Which of the crystals that contain aluminium reaches a target maximum zone-centre phonon frequency without LO shift

We search among 16 crystals that contain aluminium for one with a maximum zone-centre phonon frequency without LO shift of 392.2 cm⁻¹ within 5.0 cm⁻¹, computing one candidate at a time with PBEsol in GPAW. Earlier calculations give the mean nearest-neighbour distance for every candidate, as the following table shows.

```
candidate          mean nearest-neighbour distance (Å)
Li2TiAl (Heusler)                               2.6670
Al4CoNi2Cu (Pmmm)                               2.4772
MgAl2Se4 (I-42m)                                2.4383
SrAl2Si2 (P-3m1)                                2.6459
Al4SbAsP2 (Pmm2)                                2.4350
AlCuTe2 (P3m1)                                  2.5491
Al4AsP3 (Cm)                                    2.3807
Al2SbP (P3m1)                                   2.4513
ZnAlSbTe (R3m)                                  2.6231
AlCoCuIr (F-43m)                                2.5182
NaAlTe2 (I-42d)                                 2.7366
AlInAs2 (R3m)                                   2.4996
AlFe3 (Fm-3m)                                   2.4619
AlPSe4 (I-4)                                    2.2604
AlAg (I4_1/amd)                                 2.8148
BaAl4 (I4/mmm)                                  2.8405
```

Among crystals that contain aluminium, a larger mean nearest-neighbour distance has mostly gone together with a lower maximum zone-centre phonon frequency without LO shift in earlier results, and the search makes use of this.

The first candidate is AlCoCuIr, and its maximum zone-centre phonon frequency without LO shift comes out as 333.9 cm⁻¹. Since the result is too low, we go to a smaller mean nearest-neighbour distance: Al4AsP3, at 2.3807 Å, gives 432.8 cm⁻¹. A linear estimate from the last two results places the target near a mean nearest-neighbour distance of 2.4371 Å. We take MgAl2Se4, the closest remaining candidate at 2.4383 Å, and obtain 412.5 cm⁻¹. Drawing a straight line through the last two results, we expect the target at a mean nearest-neighbour distance of about 2.4959 Å. The nearest candidate left is AlInAs2 (2.4996 Å), which yields 348.6 cm⁻¹. From a linear estimate through the last two points, the target lies at a mean nearest-neighbour distance of about 2.4578 Å. AlFe3, at 2.4619 Å, comes closest and returns 367.7 cm⁻¹. To raise the result, we pick Al2SbP, whose mean nearest-neighbour distance is smaller at 2.4513 Å. The calculation gives 411.7 cm⁻¹. The search ends here without a match. The results so far and the search rule place the wanted mean nearest-neighbour distance between 2.4513 Å and 2.4619 Å, but none of the untried candidates falls in that range. The closest value comes from Al2SbP, at 411.7 cm⁻¹.